We determine the biaxial strain in the (10-10) plane for which the volume per atom of BaGe3SnO9 (P-6c2) equals 15.876 Å³ within 0.030 Å³, and we do so by running PBEsol calculations in VASP 6.6.1. Only the settings 0, +1.2, +2.4 and +3.6 % are open to us for calculations.

We start at 0 % and obtain 15.319 Å³.

The current value is too low, and stretching a crystal usually gives it more volume. The next setting is therefore +2.4 %. It returns 15.692 Å³.

Drawing a straight line through the last two results, we place the target at about +3.6 %. At +3.6 %, the nearest setting we can use, the result is 15.885 Å³.

Since the value is within the tolerance, the search ends.